**Finding the biaxial strain in the (010) plane that gives Ta2O5 (Pmmn) a target effective electron mass**

For Ta2O5 (Pmmn), we search for the biaxial strain in the (010) plane that gives an effective electron mass of 0.530 mₑ within 0.005 mₑ, using PBE in CP2K. A run is possible at 0, +0.75, +1.5 and +2.25 %, and at no setting in between or beyond.

At 0 %, the first calculation yields 0.472 mₑ. The search opens at the extreme setting, and the result falls short of the target. Settings on one side are all that is left, and the next run, at +0.75 %, yields 0.492 mₑ. Drawing a straight line through the last two results, we expect the target at about +2.17 %. The run at +2.25 %, the nearest option, yields 0.569 mₑ. A straight line through the last two runs reaches the target at about +1.49 %. The nearest available setting is +1.5 %, which gives 0.527 mₑ. That matches the target of 0.530 mₑ within the tolerance, and the search ends after four runs.